Using PBE in VASP, we will calculate the formation energy of 10 crystals that contain aluminium one by one until we find one at -0.33 eV/atom, allowing a deviation of 0.05 eV/atom. Earlier calculations give the volume per atom of each candidate, listed in the table below.

| candidate | volume per atom (Å³) |
|---|---|
| NdAl3GaFe (Pmma) | 17.94 |
| AlTlH4 (I-4m2) | 15.51 |
| Al4Ga3BN8 (Pm) | 10.46 |
| YAlInN3 (Imm2) | 12.21 |
| ScAlN2 (I4_1/amd) | 10.16 |
| AlCo2Mo (P4/mmm) | 12.24 |
| YAlO3 (I4/mcm) | 10.30 |
| AlAuTeS (R3m) | 27.18 |
| Al5GaAs5P (Pm) | 23.10 |
| NaLaAl2As2 (Pm) | 24.76 |

Since earlier results for crystals that contain aluminium show that a larger volume per atom mostly comes with a higher formation energy, the volume per atom gives us a hint about where to look.

We begin with Al5GaAs5P. Its calculated formation energy is -0.48 eV/atom.

Because the result is too low, we choose NaLaAl2As2, whose volume per atom of 24.76 Å³ is larger. Its result is -0.48 eV/atom.

This is too low, so a crystal with a larger volume per atom is taken next: AlAuTeS, with 27.18 Å³. It gives -0.35 eV/atom.

This is the crystal we were looking for, so the search is finished.